Task: among 16 crystals of space group R3m that contain nitrogen, find one with a mean nearest-neighbour distance of 1.4566 Å, within 0.0300 Å. The mean nearest-neighbour distance is calculated one candidate at a time with rev-vdW-DF2 in VASP 6.6.1. Known in advance, the mean atomic mass of each candidate is listed below:

```
candidate    mean atomic mass (u)
BAsN2                       28.44
AlBN2                       16.45
AgBiNCl                     91.58
AgBiHN                      82.97
RuPbN2                      84.07
Co2NF                       37.72
AuBiHN                     105.24
Ga3In2As2N3                 63.07
CaRuN2                      42.29
TiVCN                       31.21
BN                          12.41
GaAuIN                     101.90
GaAlN2                      31.18
AlAuIN                      91.21
InAuIN                     113.17
RuSnN2                      61.95
```

Among crystals of space group R3m that contain nitrogen, those with a higher mean atomic mass mostly have a larger mean nearest-neighbour distance, according to earlier results. The choice follows that.

The first candidate is Ga3In2As2N3. Its mean nearest-neighbour distance comes out as 2.1132 Å.

The last result is above the target, so the search moves to a lower mean atomic mass. BN, with 12.41 u, gives 1.4495 Å.

That matches 1.4566 Å within the tolerance, so this is the crystal.